Pressure needed to reach a target mean nearest-neighbour distance in TaNbSe5 (Amm2)

We look for the pressure at which the mean nearest-neighbour distance of TaNbSe5 (Amm2) equals 2.4771 Å, allowing a tolerance of 0.0007 Å. The answer comes from calculations with PBEsol in VASP. The data set covers the settings 0, 0.5, 1 and 1.5 GPa and no others.

The first run, at 0 GPa, gives 2.4907 Å. The value so far is too high. Since pressure usually brings the atoms closer together, the next setting to try is 1 GPa, which gives 2.4817 Å.

A linear estimate from the last two results puts the target near 1.51 GPa. We run the closest available setting, 1.5 GPa, and obtain 2.4776 Å. The value is within the tolerance, which completes the search after three runs.